Which of 9 crystals of space group R3m has a basal-plane Drude plasma energy of 4.29 eV, within 0.10 eV? The basal-plane Drude plasma energy was calculated for one candidate at a time with PBEsol in VASP 6.6.1. The following table lists the Fermi velocity of each candidate, taken from earlier calculations.

| candidate | mean Fermi velocity (×10⁵ m/s) |
|---|---|
| TiTaC | 3.613 |
| TiVCN | 4.374 |
| TiNbCN | 6.407 |
| ZrNbCN | 6.804 |
| HfNbCN | 6.804 |
| TaMoN | 4.041 |
| TiNbPC | 3.387 |
| TiWN | 4.040 |
| RuWC | 3.395 |

The selection is guided by earlier results for crystals of space group R3m: in these, a higher Fermi velocity mostly goes with a higher basal-plane Drude plasma energy.

For TiNbPC, the first candidate, the calculated basal-plane Drude plasma energy is 3.93 eV. To raise the result, a candidate with a higher Fermi velocity is needed. TiTaC, at 3.613 ×10⁵ m/s, gives 4.30 eV. Since the value is within the tolerance, this crystal is identified as the one sought, and no further candidates need to be examined.